# Looking through crystals of four elements for a target longitudinal speed of sound

We look for a crystal among 10 crystals of four elements whose longitudinal speed of sound is 4.497 km/s, within 0.100 km/s. The longitudinal speed of sound is calculated with PBE, using VASP, for one candidate after the other. We start from the volume per atom of each candidate, which earlier calculations have already provided:

| candidate | volume per atom (Å³) |
|---|---|
| NaAsSeS (R3m) | 22.069 |
| TaMnAlNi (F-43m) | 13.391 |
| SiGeSn2O8 (Immm) | 10.680 |
| Ir2RuWO8 (Cmmm) | 11.138 |
| Al4GaAs2P3 (Imm2) | 21.899 |
| CdMoSnO6 (P312) | 13.314 |
| Al3BAs2P2 (Pmm2) | 19.679 |
| Al2InSb2As (Cm) | 29.687 |
| BaMgTi2O6 (Pmm2) | 14.251 |
| SiGeSn2O8 (Cmmm) | 10.673 |

In earlier results for crystals of four elements, the volume per atom and the longitudinal speed of sound mostly move in opposite directions, so a larger volume per atom points to a lower longitudinal speed of sound. This guides the choice.

The first candidate is TaMnAlNi, with a longitudinal speed of sound of 5.390 km/s.

That is too high. Moving to a larger volume per atom, we take Al3BAs2P2, whose volume per atom is 19.679 Å³. Its result is 6.890 km/s.

With Al3BAs2P2, the value moved away from the target. The rule of thumb does not hold here, which means the volume per atom is not all that counts. We continue. Since the result is above the target, we look for a larger volume per atom. Al2InSb2As, at 29.687 Å³, gives 4.354 km/s.

The value falls short of the target, so we go to a smaller volume per atom. For NaAsSeS (volume per atom 22.069 Å³), the result is 4.504 km/s.

With a result this close to 4.497 km/s, this crystal is the answer, found after four runs.